Selecting one of the crystals that contain oxygen by its band gap

The band gap of 15 crystals that contain oxygen is not yet known. One with 6.09 eV, within 0.20 eV, is wanted. They are calculated one at a time with HSE03 in VASP. The structures were relaxed with r2SCAN before these calculations.

For all candidates the mean atomic mass is known in advance.

```
candidate         structure  mean atomic mass (u)
SrMgC2O6             Pmc2_1                 23.19
ScInO3                   Cm                 41.55
HgSO4                 F-43m                 49.44
MnGeO3                  R-3                 35.11
WPb3O6                Fm-3m                 90.14
ZnSO4                 F-43m                 26.91
BaTi2PbO6              Amm2                 53.63
NaLaSn2O6             I-42m                 49.53
CaTiO3     cubic perovskite                 27.19
LaYH2O4                  Pm                 36.73
Bi2O3                  R-3c                 93.19
HfTi2WO8               C2/m                 48.84
ZnCdO2               Pmn2_1                 52.45
LaAlO3                 P3m1                 42.78
MgGaInO4               Imma                 38.98
```

Among crystals that contain oxygen, those with a higher mean atomic mass mostly have a smaller band gap. Earlier results show this. The search uses it.

1. HgSO4 goes first and gives 3.35 eV.
2. This is below the target. A candidate with a lower mean atomic mass is needed, and SrMgC2O6 (23.19 u) is chosen. It gives 6.01 eV.

This is the crystal that was sought. The search ends.